# A search over the share of La replaced by Sc for a given volume per atom of La (fcc)

The exercise asked at which share of La replaced by Sc the volume per atom of La (fcc) reached 23.5 Å³, within 0.5 Å³. Calculations with PBEsol in Quantum ESPRESSO were used to answer it. Only 0, 25, 50, 75 and 100 % were open to calculation, so the answer had to be chosen from among these values.

Starting at 25 %, we found 31.5 Å³.

The value was too high. Since one run could not tell us the direction, we tried 50 % next and obtained 28.8 Å³.

The linear estimate from the last two runs was about 99 %. The closest setting available was 100 %, and it gave 23.5 Å³.

The result was close enough to 23.5 Å³, within the tolerance, and the search stopped here.